### Screening crystals of space group C2/m that contain germanium by band gap

Among 15 crystals of space group C2/m that contain germanium, we look for a band gap of 0.4 eV with a tolerance of 0.1 eV. The band gap of each candidate is calculated with PBEsol in SIESTA, one at a time. The following table gives the mean nearest-neighbour distance of the candidates, taken from earlier calculations.

| candidate | mean nearest-neighbour distance (Å) |
|---|---|
| SiGeSn | 2.461 |
| Mg2Ge3 | 2.872 |
| Sc2Ge2O7 | 1.826 |
| SiGeSn2O8 | 1.873 |
| GeO2 | 1.915 |
| ZrSi4GeN8 | 1.860 |
| VW2Si4Ge2 | 2.584 |
| W2MoSi4Ge2 | 2.603 |
| Li4MgGeO4 | 1.994 |
| Ge3SnTe4 | 2.976 |
| ZrHf2GeO8 | 2.052 |
| Si5Ge | 2.366 |
| BaNi2GeAs | 2.531 |
| NbW2Si4Ge2 | 2.626 |
| MgGeO3 | 1.823 |

Among crystals of space group C2/m that contain germanium, a larger mean nearest-neighbour distance mostly goes with a smaller band gap, as earlier results show. We use this to choose among the candidates. The first calculation is for Sc2Ge2O7 and gives 4.0 eV. This is too high, so the next candidate should have a larger mean nearest-neighbour distance. We take Ge3SnTe4, whose mean nearest-neighbour distance is 2.976 Å. It gives 0.2 eV. Linear estimate from the last two results: mean nearest-neighbour distance about 2.915 Å. The nearest remaining candidate, Mg2Ge3 at 2.872 Å, gives 0.0 eV. Here the rule of thumb fails. The result for Mg2Ge3 moved away from the target, so the mean nearest-neighbour distance is not the whole story. We keep searching. To raise the result, we choose a smaller mean nearest-neighbour distance. The candidate NbW2Si4Ge2 (2.626 Å) gives 0.0 eV. The result is below the target. The next choice is a crystal with a smaller mean nearest-neighbour distance: SiGeSn, at 2.461 Å. It gives 0.0 eV. Too low. Following the rule of thumb, we pick Si5Ge, with a smaller mean nearest-neighbour distance of 2.366 Å. The result is 0.5 eV. This crystal meets the target of 0.4 eV within the tolerance. The search ends here, after six runs.